**Finding the biaxial strain in the (111) plane that gives CdTe (rock salt) a chosen Fermi velocity**

Here is our question. At which biaxial strain in the (111) plane does the Fermi velocity of CdTe (rock salt) reach 5.779 ×10⁵ m/s, within 0.009 ×10⁵ m/s? We answer it with PBEsol calculations in PySCF. The crystal structures were relaxed before these calculations. This was done with another method, r2SCAN. Only the following settings can be chosen for a run: -1.5, -0.75, 0, +0.75 and +1.5 %.

At 0 %, the first calculation yields 5.852 ×10⁵ m/s.

The target is lower than this. With only one run, the direction is unknown. So we also calculate at +1.5 %, which yields 5.715 ×10⁵ m/s.

A linear estimate from the last two runs points to about +0.80 %. We cannot use that exact value. The closest setting is +0.75 %, and it gives 5.776 ×10⁵ m/s.

This is within the tolerance. So the search stops here.

The next table repeats each run from the steps above. The rows follow the order of the runs.

\begin{tabular}{lr}
\hline
strain (\%) & mean Fermi velocity (×10⁵ m/s) \\
\hline
0 & 5.852 \\
1.5 & 5.715 \\
0.75 & 5.776 \\
\hline
\end{tabular}